Finding the pressure that sets the lattice parameter a of TaAlGe2O6 (Fm-3m)

Calculations with LDA in VASP are used to locate the pressure at which the lattice parameter a of TaAlGe2O6 (Fm-3m) equals 7.6008 Å to within 0.0040 Å. Runs are available only at 0, 2.5, 5 and 7.5 GPa.

At 2.5 GPa, the starting point, the result is 7.5717 Å. Because pressure usually shortens the lattice parameters, a value that is too low calls for a move toward 0 GPa. That run gives 7.6010 Å. The value falls inside the tolerance, and the search ends here. By interpolation between runs, a value of exactly 7.6008 Å corresponds to about 0.02 GPa.